### Solving for the biaxial strain in the (10-10) plane at which MoN (P6_3/mmc) reaches a target mean nearest-neighbour distance

We seek the biaxial strain in the (10-10) plane at which MoN (P6_3/mmc) has a mean nearest-neighbour distance of 2.1441 Å, within 0.0010 Å. The calculations use PBE in the unnamed code. Only the following settings can be computed: -1.6, -0.8, 0, +0.8 and +1.6 %.

First run: at +1.6 %, the value is 2.1699 Å. The value so far is too high. We know that stretching a crystal usually moves its atoms apart. The next setting is therefore 0 %. It gives 2.1652 Å. The direction was right, the step too short. We go on to -0.8 %. The value is 2.1543 Å. Draw a straight line through the last two points. It meets the target near -1.55 %. At -1.6 %, the closest setting, we get 2.1438 Å. This is close enough. The search is complete after four runs.